Which of 14 films with (100) faces has an electron affinity of 3.43 eV, within 0.10 eV? The electron affinity is calculated with PBEsol in SIESTA 5.4.2, one candidate at a time. The crystal structures had been relaxed with r2SCAN before these calculations.

Earlier calculations give the band gap for each candidate, as follows.

| candidate | crystal structure | film | band gap (eV) |
|---|---|---|---|
| NaNiO2(100) | C2/m | 5.0 Å | 0.208 |
| Cu2GeSe3(100) | Imm2 | 4.0 Å | 0.806 |
| Cu2GeS3(100) | Imm2 | 9.4 Å | 0.374 |
| CO2(100) | P4_12_12 | 6.0 Å | 4.651 |
| NbCrO4(100) | I-4m2 | 3.9 Å | 0.671 |
| Al5As3P2(100) | I-4m2 | 4.0 Å | 2.052 |
| ZrSeO(100) | P4/nmm | 5.5 Å | 0.850 |
| CdBiS2Br(100) | C2/m | 6.6 Å | 0.807 |
| Ca3H2I4(100) | I4/mmm | 13.4 Å | 2.409 |
| Mg5ZnO6(100) | C2/m | 19.0 Å | 3.462 |
| Si2Ge3Sn(100) | Pmn2_1 | 4.0 Å, H-capped | 2.076 |
| Li2GePbS4(100) | I-42m | 9.7 Å | 1.873 |
| ZrSiGe2O8(100) | Cmmm | 9.3 Å | 0.974 |
| GeO2(100) | rutile | 6.6 Å | 2.316 |

Earlier results for films with (100) faces show that a larger band gap mostly goes with a smaller electron affinity. This guides the choice of candidates.

The search starts with Si2Ge3Sn(100), which gives 2.83 eV.

The value lies below the target, so Li2GePbS4(100) is chosen for its smaller band gap, 1.873 eV. It yields 4.15 eV.

The value lies above the target, so Al5As3P2(100) is chosen for its larger band gap, 2.052 eV. It yields 3.50 eV.

That is close enough to the target, and this crystal is the one looked for.